# Screening crystals of three elements for a target band gap

To find which of 11 crystals of three elements had a band gap of 1.244 eV (tolerance 0.200 eV), I calculated the band gap candidate by candidate using the unnamed plane-wave code with HSE06. I used structures that had been relaxed beforehand with PBEsol.

Here is the mean atomic mass for each candidate, which was known beforehand.

```
candidate  structure  mean atomic mass (u)
YTaO4           Pmma                 55.64
NbGaO4         P-4m2                 37.77
GaAlSb2          R3m                 85.06
ScGa2N3         Imm2                 37.74
PdTeSe         P2_13                104.33
SrMgO4          I422                 29.32
MgRh2O4       spinel                 42.02
Mg6ZnO7         R-3m                 23.09
Mg2TeSe         R-3m                 63.80
LiGaO2          R-3m                 27.17
Y2CuO4        I4/mmm                 43.62
```

I relied on a trend seen in earlier results for crystals of three elements: a higher mean atomic mass mostly came with a smaller band gap.

1. I started with Mg6ZnO7, which gave 5.375 eV.
2. The result was above the target, so the next candidate needed a higher mean atomic mass. I chose Mg2TeSe (63.80 u), which gave 1.171 eV.

With this crystal inside the tolerance, the search was complete after two runs.